**Setting the minimum direct gap of CaMg2Sb2 (P-3m1) by strain along [1-100] under uniaxial stress**

The aim is the strain along [1-100] under uniaxial stress at which the minimum direct gap of CaMg2Sb2 (P-3m1) comes to 1.38 eV, within 0.01 eV. The runs use PBEsol in Quantum ESPRESSO 7.5. No setting other than -1.2, 0, +1.2 and +2.4 % can be run.

The first run, at +2.4 %, gives 1.20 eV.

Starting from an end of the range gave a value that was too low. All remaining settings lie on one side, and 0 % is next. The result is 1.38 eV.

This is within the tolerance, so the search ends.